# Searching crystals of four elements for a given band gap

Question: which of 12 crystals of four elements has a band gap of 4.5 eV, within 0.1 eV? Band gap was calculated one candidate at a time with G0W0@PBE in ABINIT. Structures were not relaxed at this level but taken from a PBE+D3(BJ) relaxation. Candidates with their known mean atomic mass:

```
candidate   structure  mean atomic mass (u)
TiHgCl2O2        Pmm2                  58.6
HfSnSe2S2        P3m1                  86.5
Ti2BrN2F         Pmm2                  37.1
ZrHfSe2S2          Pm                  82.0
Na2CuBr2Cl       P3m1                  50.8
TiZnCl2O2        Pmm2                  36.0
KCuH2O2            C2                  22.8
HfPtSe2S2        P2/m                  99.3
MgCdPI           P3m1                  73.6
ZrHfSeS3         P3m1                  74.1
LiInI2Br2        P2/m                  89.2
KLiH2O2            C2                  13.3
```

For crystals of four elements, previous results show a trend: higher mean atomic mass, mostly smaller band gap. The choice of candidates follows it. Starting with MgCdPI, the band gap comes out as 1.1 eV. That is below target. Next is KLiH2O2, with a lower mean atomic mass of 13.3 u. Result: 5.7 eV. A linear estimate through the last two runs gives about 29.0 u in mean atomic mass. The closest candidate not yet run is KCuH2O2, at 22.8 u. It gives 4.6 eV. That is close enough to 4.5 eV to be within the tolerance, so this crystal is the one sought.